Identifying a crystal among crystals that contain sulfur with a required effective electron mass

Among 14 crystals that contain sulfur, a crystal with an effective electron mass of 0.551 mₑ, within 0.020 mₑ, is sought. The candidates are calculated individually with vdW-DF-C09 in SIESTA 5.4.2. All calculations start from geometries previously relaxed with PBE+D3(BJ).

Values of the minimum direct gap, known from earlier calculations, are listed for all candidates below.

| candidate | minimum direct gap (eV) |
|---|---|
| W4Se7S (P3m1) | 1.194 |
| Al2Cu2Bi2S3Cl8 (P6_3/m) | 1.280 |
| WSeS (P-3m1) | 1.074 |
| WMoSe3S (P3m1) | 1.324 |
| WMoSe2S2 (P3m1) | 1.488 |
| Mo4Se7S (P3m1) | 1.090 |
| GeSn3Se4S4 (P3m1) | 0.579 |
| WMoS4 (R3m) | 1.604 |
| Sb4Te3S3 (Cm) | 0.577 |
| Zr2SeS3 (P3m1) | 1.001 |
| TiSnS4 (P3m1) | 0.563 |
| InSb3S6 (R3m) | 0.423 |
| In2SeS (P3m1) | 0.458 |
| Sn4Se5S3 (P3m1) | 0.796 |

In earlier results for crystals that contain sulfur, the minimum direct gap and the effective electron mass mostly rise together, so that a larger minimum direct gap tends to accompany a larger effective electron mass. This informs the choice of candidate.

Calculation begins with In2SeS, which gives 0.087 mₑ. The last value being too low, WMoS4 follows, with a larger minimum direct gap of 1.604 eV. It returns 0.594 mₑ. Drawing a straight line through the last two points gives a minimum direct gap of approximately 1.507 eV. Among the candidates not yet calculated, WMoSe2S2 (1.488 eV) is nearest, and it gives 0.553 mₑ. With this result inside the tolerance, the crystal is identified and the search stops.